# Looking among films with (110) faces for one with a given work function

Among 12 films with (110) faces, which one reaches a work function of 4.1 eV, within 0.1 eV? Candidates are calculated one by one with PBEsol in VASP.

From earlier calculations, the mean nearest-neighbour distance of each candidate is already known:

```
candidate      crystal structure                     film  mean nearest-neighbour distance (Å)
MnFe2Co(110)                P4mm                    7.9 Å                               2.3706
MnGaCo2(110)             Heusler                    8.0 Å                               2.3925
La2Ni3(110)                 Cmce                    8.8 Å                               2.4944
Sr(110)                      bcc                   16.5 Å                               3.9839
Cs(110)                        –   8 Å, Cs at the surface                               5.3647
YRh(110)               CsCl type                   19.1 Å                               2.8798
AlCo2Rh(110)                Pmmm                    8.4 Å                               2.4890
ZnNi(110)                 P4/mmm                    7.5 Å                               2.4472
AlRu(110)              CsCl type                   17.0 Å                               2.5705
ZrSi2(110)                  Cmcm                   14.3 Å                               2.5310
MnCoNiPt(110)               Pmm2                    4.3 Å                               2.4286
Ti2GaCo3(110)                  –  12 Å, Ga at the surface                               2.4259
```

Among films with (110) faces, a larger mean nearest-neighbour distance mostly goes with a smaller work function, at least in earlier results. That is a useful guide here.

A first run on MnFe2Co(110) yields 4.9 eV. Too high. Moving to a larger mean nearest-neighbour distance, the next candidate is AlRu(110) at 2.5705 Å, giving 4.8 eV. A straight line through the last two results puts the target at a mean nearest-neighbour distance of about 3.9698 Å. Of those left, Sr(110) comes nearest (3.9839 Å), and it gives 2.5 eV. Drawing a straight line through the last two points, the target sits near a mean nearest-neighbour distance of 3.0007 Å. The closest remaining candidate is YRh(110) at 2.8798 Å, which gives 3.6 eV. After four runs, I have to report no hit. The guiding rule, together with what the runs gave, puts the mean nearest-neighbour distance of the wanted crystal between 2.5705 Å and 2.8798 Å, with 4.1 eV as the aim. No candidate left untried falls there. Nearest was YRh(110), with 3.6 eV.